Here we search 12 films with (010) faces for an electron affinity of 3.48 eV within 0.06 eV. We run r2SCAN calculations in GPAW 26.7.0, one candidate after the other. The table below lists the band gap of each candidate, taken from earlier calculations.

```
candidate        crystal structure              film  band gap (eV)
MgZn2CdS4(010)                  Cm             9.8 Å           2.93
ZnCd2Te2Se(010)               Imm2             4.4 Å           1.88
Ta2O5(010)                    Pmmn             6.5 Å           2.39
Ag2S(010)                     Cmcm             3.5 Å           2.70
Sn2Pb3S5(010)                 C2/m            11.7 Å           1.49
Pb4Te2SeS(010)                C2/m             6.6 Å           0.17
TiSiO4(010)                   Cmmm            15.7 Å           1.29
SiGe5(010)                    Imm2  18.2 Å, H-capped           0.88
Nb2O5(010)                    Pmmn            19.3 Å           1.63
Al2AsN(010)                     Cm             3.6 Å           2.73
Al3AsPN(010)                  Imm2             7.4 Å           1.12
B4PN3(010)                      Cm             6.8 Å           1.62
```

Earlier results for films with (010) faces suggest a trend: a larger band gap usually comes with a smaller electron affinity. The choice of candidates follows this trend. Our first calculation is for Ag2S(010), with a result of 3.36 eV. Too low. We therefore choose Ta2O5(010), with a smaller band gap of 2.39 eV, and obtain 3.49 eV. This result agrees with 3.48 eV within the tolerance, and the search ends with this crystal after two runs.